Question: at which share of Nb replaced by V does the linear thermal expansion coefficient at 300 K of NbFeSb (half-Heusler) reach 7.07 ×10⁻⁶/K, within 0.04 ×10⁻⁶/K? We answer this with PBEsol calculations in VASP. Only the settings 0, 25, 50, 75 and 100 % are available for runs.

We start at 25 %. The result is 6.82 ×10⁻⁶/K.

This is too low. One run does not show which way to go, so we try 50 % next. It gives 7.05 ×10⁻⁶/K. This value is close enough to the target of 7.07 ×10⁻⁶/K. The search took two runs.